# The surface energy of films with (110) faces and the search for a target value

Which of 11 films with (110) faces has a surface energy of 2.604 J/m², within 0.090 J/m²? To answer this, candidates are calculated one after another with PET-MAD-S 1.6+D3(BJ) in UPET.

Values of mean nearest-neighbour distance from earlier calculations are collected for all candidates in the following table.

| candidate | crystal structure | film | mean nearest-neighbour distance (Å) |
|---|---|---|---|
| SrO(110) | rock salt | 7.2 Å | 2.384 |
| InAgSe2(110) | I-42d | 13.1 Å | 2.575 |
| InP(110) | zinc blende | 8.2 Å | 2.518 |
| CuInS2(110) | I-42d | 5.9 Å | 2.280 |
| NbO2(110) | I4_1/a | 10.3 Å | 1.957 |
| SrB6(110) | Pm-3m | 14.8 Å | 1.867 |
| AlCuS2(110) | I-42d | 7.5 Å | 2.212 |
| SrCa2F6(110) | Immm | 13.0 Å | 2.362 |
| CsKF2(110) | P4/mmm | 8.6 Å | 2.723 |
| SrCaSbI(110) | P4/mmm | 6.6 Å | 3.172 |
| AlAgTe2(110) | I-42d | 6.6 Å | 2.611 |

Earlier results for films with (110) faces show that those with a larger mean nearest-neighbour distance mostly have a lower surface energy. This was used to guide the choice of the next candidate. For the first candidate, CuInS2(110), the result is 0.677 J/m². Because this is too low, we move to a smaller mean nearest-neighbour distance and calculate SrB6(110), whose mean nearest-neighbour distance is 1.867 Å. This gives 3.503 J/m². A linear estimate from the last two results points to a mean nearest-neighbour distance of about 1.998 Å. The closest remaining candidate is NbO2(110), with 1.957 Å, which gives 1.261 J/m². The closest result in this search was 3.503 J/m² for SrB6(110). Based on the rule used and on all results so far, the wanted crystal needs a mean nearest-neighbour distance between 1.867 Å and 1.957 Å, and none of the remaining candidates has one. The search therefore ends without finding it.